The aim here is to find, among 10 crystals that contain indium, one with an estimated Vickers hardness of 7.0 GPa to within 0.2 GPa. Each candidate is calculated in turn using PBEsol in the unnamed plane-wave code. Earlier calculations give the bulk modulus of each candidate, as listed below.

| candidate | structure | bulk modulus (GPa) |
|---|---|---|
| GaIn3N4 | P3m1 | 144 |
| Al3In2AsP4 | R3m | 75 |
| InB2SbP2 | P3m1 | 90 |
| AlGaInN3 | P6_3mc | 169 |
| In5SbAs3P | R3m | 54 |
| AlGaInAs3 | Imm2 | 65 |
| In6Sb2AsP3 | P3m1 | 54 |
| Ga5InP6 | P3m1 | 80 |
| Al5InP6 | C222 | 83 |
| Al3GaInSb5 | R3m | 51 |

Earlier work on crystals that contain indium suggests a helpful rule for them: where the bulk modulus is higher, the estimated Vickers hardness is mostly higher as well. This guides the choice. First up is In6Sb2AsP3, which gives 3.6 GPa. Too low, so a higher bulk modulus is called for. The next choice is InB2SbP2, at 90 GPa, and it yields 7.0 GPa. This crystal fits the target of 7.0 GPa, which ends the search.